The aim is to find the share of Co replaced by Ni at which Co4Rh (Immm) has a bulk modulus of 207.4 GPa, to within 0.3 GPa. Each run uses MACE-MPA-0 in MACE. Runs can be performed at 25, 50, 75 and 100 % and at no other settings.

Starting at 75 %, the calculation returns 215.9 GPa.

A second point is needed, as the first is too high and says nothing about the trend. At 25 % the value is 207.4 GPa. This meets the tolerance. The search is complete.